We look for the biaxial strain in the (001) plane at which the minimum direct gap of WMo2S6 (Cm) reaches 0.564 eV, within 0.050 eV, using PBE+D3(BJ) in GPAW. Any run has to use one of -1.5, 0, +1.5 and +3 %.

A first run at +3 % returns 0.421 eV. Because the first run already sat at one end of the range and came out too low, the search can only move to one side. With 0 %, the result is 0.943 eV. The linear estimate from the last two runs is about +2.2 %. At +1.5 %, the nearest setting available, the result is 0.660 eV. No setting reaches the target. +1.5 % and +3 % are neighbours, and 0.564 eV lies between their results, yet neither falls within the tolerance. The closest is +1.5 %, with 0.660 eV, and a straight line between the two results meets the target at about +2.1 %.